# Progress on matching a set band gap among crystals of four elements

Which of 9 crystals of four elements has a band gap of 1.4 eV, within 0.1 eV? To answer this, we calculated the band gap of the candidates one at a time, with vdW-DF-C09 in SIESTA.

The formation energy of each candidate is known from earlier calculations and is listed in the table below.

| candidate | formation energy (eV/atom) |
|---|---|
| Sr2HfPbO6 (P4/mmm) | -2.818 |
| Ga2In4Sb5As (P3m1) | -0.066 |
| Ba2TiSnO6 (Fm-3m) | -2.997 |
| LiSbSO (R3m) | -1.191 |
| Ba2SnPbO6 (P4/mmm) | -2.189 |
| ScAlBi2O6 (R3) | -2.312 |
| ZrSnPb2O6 (P4mm) | -2.155 |
| Sc2GeSb2Se7 (P-3m1) | -0.894 |
| TaNbW2S8 (P-6m2) | -1.291 |

Since earlier work on crystals of four elements found that a higher formation energy usually accompanies a smaller band gap, the candidates were chosen with this in mind.

For Ba2TiSnO6, the first candidate, the band gap turned out to be 2.7 eV.

Since the value lay above the target, the next candidate was ZrSnPb2O6, which has a higher formation energy of -2.155 eV/atom, and its calculation returned 2.4 eV.

This is too high, so we turned next to a crystal with a higher formation energy, namely LiSbSO, whose formation energy is -1.191 eV/atom. It gave 1.5 eV.

The search therefore stopped with this crystal as the one being looked for.